**Finding the pressure that gives Si2N2O (Cmc2_1) a chosen mean nearest-neighbour distance**

For Si2N2O (Cmc2_1), we search for the pressure that brings the mean nearest-neighbour distance to 1.6557 Å, allowing a deviation of 0.0008 Å. All runs use PET-OMAD-S in UPET 0.3.1. Only the following settings are available for runs: 0, 4, 8 and 12 GPa.

At 8 GPa, the starting point, the result is 1.6599 Å.

Here pressure usually brings the atoms closer together. With the value so far too high, that places the next run at 12 GPa, and the result there is 1.6560 Å.

The value falls within the tolerance, so no further runs are needed. In all, the search took two runs.